At what biaxial strain in the (0001) plane does the density of Ti3Pd3Si2Ge (P-62m) come to 7.35 g/cm³, give or take 0.01 g/cm³? This search answers the question with PBEsol calculations run in GPAW. Runs are available at -3.6, -2.4, -1.2 and 0 % and at no other settings.

The search opens with a run at -1.2 %, which gives 7.43 g/cm³. The value obtained so far is too high. Since stretching a crystal usually lowers its density, the next run uses 0 %, which gives 7.36 g/cm³. The result is close enough to the target of 7.35 g/cm³, and no further runs are needed.